We ask at which shear strain between [100] and [001] the mean nearest-neighbour distance of FeNi3 (Pmmn) reaches 2.405 Å, within 0.001 Å, and answer this with calculations using EAM in LAMMPS 22 Jul 2025. Only the settings 0, +1.5, +3 and +4.5 % enter the calculations, so the answer must come from among them.

At 0 %, the first calculation yields 2.432 Å. With the first run at the edge of the range and its value too high, every remaining candidate lies on one side. The search turns to +3 % and obtains 2.418 Å. From the last two runs, a linear estimate gives about +5.8 %. The nearest setting we can use is +4.5 %, which yields 2.405 Å. This meets the target of 2.405 Å within the tolerance, so no further runs are needed.